Finding the strain along [001] under uniaxial stress that gives AlGaIn2Sb2As2 (Cm) a desired band gap

Suppose we need the band gap of AlGaIn2Sb2As2 (Cm) to be 0.42 eV, within 0.01 eV. Calculations with r2SCAN in VASP 6.6.1 tell us which strain along [001] under uniaxial stress achieves this. Calculations are available only at the following settings: -1.6, -0.8, 0, +0.8 and +1.6 %.

Starting at 0 %, the result is 0.33 eV. The value is too low, and the direction to move is not yet known, so a second run follows at +1.6 %. It yields 0.23 eV. A straight line through the last two runs reaches the target at about −1.44 %. The nearest available setting is −1.6 %, which gives 0.42 eV. This is close enough to 0.42 eV to end the search, which took three runs in total.

The following table gathers the runs described in this section, arranged in the order in which they were performed.

```
strain (%)  band gap (eV)
0                    0.33
1.6                  0.23
−1.6                 0.42
```